The lattice parameter a should be 2.650 Å, within 0.060 Å. Candidates: 10 crystals of the CsCl type, calculated in turn with PBE in VASP.

Each candidate's mean atomic mass is known in advance, as follows:

```
candidate  mean atomic mass (u)
ZnCu                      64.46
BaHg                     168.96
ErBe                      88.14
MgO                       20.15
ZnC                       38.70
CsV                       91.93
CaTl                     122.23
NbP                       61.94
LaAg                     123.39
LiV                       28.94
```

Among crystals of the CsCl type, a higher mean atomic mass has mostly gone with a larger lattice parameter a in earlier results. The search uses this to pick candidates.

The search starts at BaHg, which gives a lattice parameter a of 4.221 Å.

Too high. ZnC, whose mean atomic mass is 38.70 u, is lower in mean atomic mass and gives 2.763 Å.

From the last two results on a straight line, the target lies at about 28.60 u in mean atomic mass. The run on LiV (28.94 u) gives 2.970 Å.

The result for LiV moved away from the target, against the rule of thumb. Mean atomic mass is not all that counts. The search continues. To bring the value down, MgO is chosen for its lower mean atomic mass (20.15 u). Result: 2.661 Å.

MgO is within tolerance (2.661 Å). Total: four runs.